A series of GFN1-xTB calculations with tblite was used to identify the biaxial strain in its plane at which the minimum direct gap of W3Se2S4 (single layer) comes to 1.89 eV, within 0.03 eV. Calculations are available only at the following settings: 0, +1.5, +3 and +4.5 %.

We began at 0 %, which yields 2.13 eV. A value above the target at the limiting setting restricted the search to the settings on the opposite side. Accordingly, +3 % was chosen for the second run, and it gave 1.68 eV.

A linear estimate from the last two results places the target near +1.6 %. At the closest available setting, +1.5 %, we obtain 1.89 eV. The result is within the tolerance, so no further runs were required.